Locating a given longitudinal speed of sound among crystals of three elements

To identify which of 10 crystals of three elements had a longitudinal speed of sound of 6.04 km/s within 0.20 km/s, the candidates were calculated individually with LAK in VASP 6.6.1. For all candidates, the mean atomic mass was available beforehand. The values are listed below.

```
candidate         structure  mean atomic mass (u)
BaHF           half-Heusler                    52
TiGeO3     cubic perovskite                    34
Li4IBr3               Pm-3m                    49
Ba4TeSe3              Pm-3m                   114
GaAlP2                P-4m2                    40
SrTiO3     cubic perovskite                    37
Li2IBr               P4/mmm                    55
Al4AsP3               P-43m                    34
YNbO4                  Cmmm                    41
Ca2TeSe              P4/mmm                    72
```

For crystals of three elements, previous results indicated that the mean atomic mass and the longitudinal speed of sound mostly moved in opposite directions, those with a higher mean atomic mass having a lower longitudinal speed of sound. This informed the selection. Starting with Li4IBr3, the calculation gave 3.61 km/s. The value lay below the target, so the search moved to a lower mean atomic mass. For TiGeO3, with 34 u, the calculation gave 8.08 km/s. By a linear estimate from the two latest results, the target corresponds to a mean atomic mass of about 41 u. The closest remaining candidate, YNbO4 at 41 u, yielded 7.57 km/s. The search, which comprised three runs in total, did not produce the wanted crystal. Its guiding rule and the results obtained up to that point required a mean atomic mass from 41 u to 49 u, and no remaining candidate met this condition. The nearest result, 7.57 km/s, belonged to YNbO4.